For WO3 (P6/mmm), I searched for the strain along [0001] under uniaxial stress that gives a volume per atom of 15.265 Å³ within 0.020 Å³, using PET-OMAD-S in UPET 0.3.1. There are no runs outside -1.6, -0.8, 0, +0.8 and +1.6 %, so intermediate settings cannot be checked.

I began at 0 % and got 15.050 Å³.

Current result: too low. Stretching a crystal usually gives it more volume, so the correction points one way, and +1.6 % is the next run. It gives 15.258 Å³. This meets the target within the tolerance. Total: two runs.